The task is to find, among 9 crystals of space group Imm2, one whose minimum optical phonon frequency is 49.63 cm⁻¹ to within 2.00 cm⁻¹. Each candidate is calculated separately with PET-OMat-S in UPET. Earlier calculations give the bulk modulus of each candidate, as listed in the table below.

| candidate | bulk modulus (GPa) |
|---|---|
| CoNiMoSi6 | 149.54 |
| Al7As6P | 69.35 |
| MnZnCdS3 | 59.73 |
| ZnCdHgTe3 | 36.09 |
| Ga2In3Sb3As2 | 43.48 |
| Si2Ge3Sn | 60.37 |
| BeHg2Te3 | 38.88 |
| Mg7SeS6 | 53.35 |
| MgHg2S3 | 51.07 |

Earlier results for crystals of space group Imm2 show that those with a higher bulk modulus mostly have a higher minimum optical phonon frequency. This guides the choice.

First, CoNiMoSi6 is calculated. The result is 116.48 cm⁻¹.

Too high. A lower bulk modulus should help, so the next candidate is Al7As6P, with a bulk modulus of 69.35 GPa. It gives 59.58 cm⁻¹.

From a straight line through the two latest results, we expect the target near a bulk modulus of 55.33 GPa. The nearest remaining candidate is Mg7SeS6, with 53.35 GPa, which gives 48.45 cm⁻¹.

Its value matches the target of 49.63 cm⁻¹ within the tolerance, and the search stops after three runs.